Finding the biaxial strain in the (110) plane at which Co3Ni2Si10 (I4/mmm) has a desired mean nearest-neighbour distance

The aim was to find the biaxial strain in the (110) plane at which Co3Ni2Si10 (I4/mmm) attained a mean nearest-neighbour distance of 2.3076 Å within 0.0006 Å. Calculations were performed with PBE in VASP. Only the settings -2.4, -1.6, -0.8 and 0 % were available for the calculations.

The starting point was 0 %, with a result of 2.3152 Å. Because stretching a crystal usually moves its atoms apart and the last result was too high, the search proceeded to −1.6 %. This run gave 2.3072 Å. This value fell within the tolerance, so the search was concluded after two runs. Exactly 2.3076 Å would be reached at about −1.520 %, as estimated by interpolation between the runs.